The target is a maximum zone-centre phonon frequency without LO shift of 153.99 cm⁻¹, within 10.00 cm⁻¹. The candidates are 9 crystals of space group C2/m that contain sulfur. They are calculated one after the other with PET-MAD-S 1.6 in UPET 0.3.1.

For each candidate, the volume per atom is known from earlier calculations. The table shows these values.

```
candidate,volume per atom (Å³)
WCS,11.74
Zn3Sb2S2Cl8,24.24
Ca4NbPS8,22.59
Sn6Te3Se2S,29.40
CuInS2,17.70
Pb4TeSeS2,29.44
Pb4Te2SeS,31.55
Sn6Te2SeS3,27.84
Pb6TeSe2S3,29.27
```

We rely on a trend seen in crystals of space group C2/m that contain sulfur. There, the maximum zone-centre phonon frequency without LO shift is mostly lower when the volume per atom is larger. The trend applies only to crystals of space group C2/m that contain sulfur.

First comes Pb4TeSeS2. The calculated maximum zone-centre phonon frequency without LO shift is 181.23 cm⁻¹.

Too high. Next comes Pb4Te2SeS, whose volume per atom is larger at 31.55 Å³. Its result is 160.14 cm⁻¹.

This is within the tolerance. The search is complete.